## Finding the share of I replaced by Br that sets the mean nearest-neighbour distance of Cd2I3Cl (single layer)

We wish to know the share of I replaced by Br at which the mean nearest-neighbour distance of Cd2I3Cl (single layer) comes to 2.775 Å, give or take 0.007 Å. Calculations with PET-OMat-S, carried out in UPET, will settle the question. The settings at which a run can be made are 0, 33.3, 50, 83.3 and 100 %, and none besides.

The opening run is made at 0 %, and it returns 2.908 Å.

The opening run, at an extreme setting, gave too high a value. That leaves settings on a single side. Next is 50 %, with a result of 2.822 Å.

The straight line through the last pair of points crosses the target at about 77 %, so the next run is at 83.3 %, the nearest setting. It yields 2.789 Å.

A straight line through the last two runs reaches the target at about 97 %. The nearest available setting is 100 %, which gives 2.771 Å.

This meets the target of 2.775 Å within the tolerance, and the search ends after four runs.

Below, the runs just described are set out in the order in which they were carried out.

```
share replaced (%),mean nearest-neighbour distance (Å)
0,2.908
50,2.822
83.3,2.789
100,2.771
```